Pressure needed for a chosen band gap in N (Immm)

For N (Immm), we look for the pressure that brings the band gap to 14.1 eV, to within 0.2 eV, using DD-r2SCANH calculations in VASP. Structure relaxation was done separately, with HSE06+D3, ahead of the calculations reported here. The available settings are limited to 0, 1.5, 3 and 6 GPa.

The search opens with a run at 0 GPa. The result is 14.9 eV. Run one used an extreme setting, and its value was too high. That leaves settings on one side only, and 1.5 GPa comes next, giving 13.7 eV. The target of 14.1 eV lies between what 0 GPa and 1.5 GPa give, and those two are neighbours, so no setting remains to try. Neither result is within tolerance. The best available is 1.5 GPa with 13.7 eV, and linear interpolation suggests about 1.0 GPa.